**Selection among crystals of space group Cm of a crystal with a prescribed band gap**

A band gap of 6.41 eV, within 0.20 eV, is to be found among 10 crystals of space group Cm. Calculations with HSE06 in VASP 6.6.1 are carried out for one candidate at a time. All calculations were performed on structures that had been relaxed with PBE beforehand. The following table gives the mean atomic mass of the candidates, which is available before any calculation is made.

| candidate | mean atomic mass (u) |
|---|---|
| Al2AsP | 40 |
| ZrHf2TiO8 | 52 |
| GaAl3N4 | 26 |
| Cs2Ni2I3Cl3 | 87 |
| Sc2SiGeO7 | 28 |
| Ga2AsP | 61 |
| In2AsP | 84 |
| GeSnSb2Te3Se2 | 108 |
| ScInO3 | 42 |
| Li2CuTeS3I | 54 |

The selection makes use of the observation, from earlier results for crystals of space group Cm, that a higher mean atomic mass is mostly accompanied by a smaller band gap.

As the first candidate, Li2CuTeS3I is taken. Its band gap comes out as 2.23 eV. To raise the result, a crystal with a lower mean atomic mass is required, and Sc2SiGeO7, with 28 u, is selected. It gives 6.37 eV. The target is met by Sc2SiGeO7, for which 6.37 eV is obtained. In all, two runs were required.